Problem: which of 11 films that contain oxygen has an electron affinity of 1.27 eV, within 0.20 eV? We calculate the electron affinity one candidate at a time, with HSE06@PBE in GPAW 26.7.0. Before these calculations, all structures had been relaxed with r2SCAN. The table lists the band gap of each candidate. These values come from earlier calculations.

| candidate | crystal structure | film | band gap (eV) |
|---|---|---|---|
| In2O3(0001) | R-3c | 7.4 Å | 2.96 |
| Hf2N2O(101) | I4/mmm | 7.4 Å | 3.85 |
| SiGeO4(001) | P2_1/c | 9.4 Å | 4.57 |
| GeO2(001) | P4_12_12 | 18.0 Å | 4.11 |
| GaInO3(11-20) | R3c | 10.5 Å | 2.91 |
| Li2SO4(001) | P2_1/c | 7.9 Å | 7.45 |
| ZrSO(100) | P4/nmm | 5.4 Å | 2.72 |
| BaWO4(001) | I4_1/a | 6.3 Å | 6.45 |
| Ta2O5(001) | C2/c | 8.0 Å | 4.85 |
| Na2Be2O3(001) | P2_1/c | 4.9 Å | 4.50 |
| YNbO4(010) | C2/c | 10.9 Å | 5.53 |

Among films that contain oxygen, a larger band gap mostly goes with a smaller electron affinity. This is known from earlier results. It helps us choose the next candidate.

A first calculation for SiGeO4(001) yields an electron affinity of 3.90 eV. Too high. Next comes BaWO4(001), with a larger band gap of 6.45 eV. It yields 1.49 eV. We are above the target. We therefore move to a larger band gap. The candidate Li2SO4(001) has 7.45 eV and gives 0.85 eV. Step one is to fix the range. By the search rule and the results so far, the band gap of the wanted crystal lies between 6.45 eV and 7.45 eV. Step two is to compare the untried candidates with this range. No candidate falls within it. The closest result stays with BaWO4(001), at 1.49 eV.